For MnCoPt2 (Pmmm), the aim is a mean nearest-neighbour distance of 2.590 Å, within 0.006 Å. The question is what strain along [100] under uniaxial stress gets there, and PET-OMat-S calculations in UPET 0.3.1 answer it. The search is confined to -3.6, -2.4, -1.2 and 0 %, as these are the only settings at which runs can be made.

A first calculation is made at 0 %. It returns 2.634 Å.

It is well established that stretching a crystal usually moves its atoms apart. Given that the current value is too high, −1.2 % is the natural next choice, and it yields 2.602 Å.

That was a move in the right direction, only too short. A run further on, at −3.6 %, yields 2.538 Å.

The target lies between the results at −3.6 % and −1.2 %, so the next run is at −2.4 %, between the two. It gives 2.570 Å.

The two neighbouring settings −2.4 % and −1.2 % straddle the target of 2.590 Å, but neither result is close enough to count. The smaller miss belongs to −1.2 %, with 2.602 Å. Joining the two results with a straight line puts the target at about −1.6 %.

Laid out in order, the runs described above look like this.

| strain (%) | mean nearest-neighbour distance (Å) |
|---|---|
| 0 | 2.634 |
| −1.2 | 2.602 |
| −3.6 | 2.538 |
| −2.4 | 2.570 |